At which biaxial strain in the (001) plane does HfTiO4 (I-4m2) have a mean nearest-neighbour distance of 1.973 Å? A deviation of up to 0.001 Å is accepted. The search uses PET-MAD-S 1.6 calculations run in UPET. Only the settings -2.4, -1.2, 0, +1.2 and +2.4 % are available for runs.

A first run at 0 % gives 1.982 Å.

The last result was too high. It follows from physics that stretching a crystal usually moves its atoms apart. The search accordingly proceeds to -1.2 %. The run gives 1.977 Å.

The last two results define a straight line. It meets the target near -2.2 %. The next run is at -2.4 %, the nearest available setting, and gives 1.971 Å.

The search ends without a match. The target, 1.973 Å, falls between the results for -2.4 % and -1.2 %. These two settings are adjacent. Neither lies within the tolerance. The best result is 1.971 Å, obtained with -2.4 %. Interpolating linearly gives about -2.0 %.

Every run described above appears in the next table. The order matches the order of the calculations.

```
strain (%)	mean nearest-neighbour distance (Å)
0	1.982
-1.2	1.977
-2.4	1.971
```